Choosing the pressure for LaH2 (fluorite) to reach a set Drude plasma energy

We want to find the pressure at which LaH2 (fluorite) has a Drude plasma energy of 4.16 eV, allowing a tolerance of 0.02 eV. The calculations use r2SCAN in the unnamed code. We were able to run the calculations at 0, 2.5, 5 and 10 GPa, and at no other settings.

The initial setting is 0 GPa, and it gives 3.97 eV. With the first run at the extreme setting and its value too low, there is no room to move outward. The search proceeds with 5 GPa and obtains 4.16 eV. The search ends here, since 4.16 eV at 5 GPa lies within the tolerance.